Finding the strain along [001] under uniaxial stress that gives TiV4Mo (F-43m) the wanted uniaxial stress

The goal is a uniaxial stress of 1.76 GPa for TiV4Mo (F-43m), within 0.20 GPa. We change the strain along [001] under uniaxial stress and calculate the uniaxial stress with PBEsol, using VASP. You can run the calculation at -1.6, -0.8, +0.8 and +1.6 %, but at no other setting.

The first run is at +0.8 %. It gives 0.87 GPa.

With +1.6 % we get 1.83 GPa. We chose this setting because the last value was too low and more stretching needs more tensile stress.

That meets the target of 1.76 GPa. No more runs are needed.